The band gap of Sc3AlGa2N6 (Cm) depends on the pressure. We look for the pressure that gives 2.34 eV, within 0.02 eV. For this we run r2SCAN calculations in the unnamed plane-wave code. The calculations can be done only at 0, 4, 8, 12 and 16 GPa.

We start at 0 GPa. The result is 2.62 eV. The first run was made at an extreme setting. Its result was too high. That leaves only the settings on one side. The next choice is 4 GPa, which gives 2.51 eV. By a straight line through the last two points, the target lies at about 10.2 GPa. We run at 12 GPa, the nearest setting. This gives 2.33 eV. The value lies within the tolerance. We stop after three runs.